Which of the crystals of three elements has the wanted band gap

One at a time, 8 crystals of three elements are calculated with HSE06 in VASP until one has a band gap of 1.806 eV, within 0.200 eV. Geometries come from an earlier relaxation with PBEsol.

The mean atomic mass of each candidate is already known and is listed below.

\begin{tabular}{lrr}
\hline
candidate & structure & mean atomic mass (u) \\
\hline
NbPO5 & P4/nmm & 29 \\
ZrTiO4 & I4\_1/a & 34 \\
RuTeSe & Pmn2\_1 & 103 \\
HfTi3O8 & P2 & 38 \\
CaAuAs & half-Heusler & 104 \\
Al5SbAs4 & I-4m2 & 56 \\
Pb3TeSe2 & P-3m1 & 151 \\
ZnPbS2 & P3m1 & 84 \\
\hline
\end{tabular}

Earlier results for crystals of three elements show that those with a higher mean atomic mass mostly have a smaller band gap. This guides the choice here, though the rule is drawn from crystals of three elements only.

First candidate: ZrTiO4. It gives 4.802 eV. That is too high, so next comes a crystal with a higher mean atomic mass: RuTeSe, at 103 u. It gives 1.233 eV. A straight line through the two latest results meets the target at a mean atomic mass of about 92 u. ZnPbS2 (84 u) is the nearest still untried, and it gives 1.329 eV. Below the target, so the search moves to a lower mean atomic mass. Al5SbAs4, with 56 u, gives 1.837 eV. The crystal matches the target of 1.806 eV, so no further crystals need checking.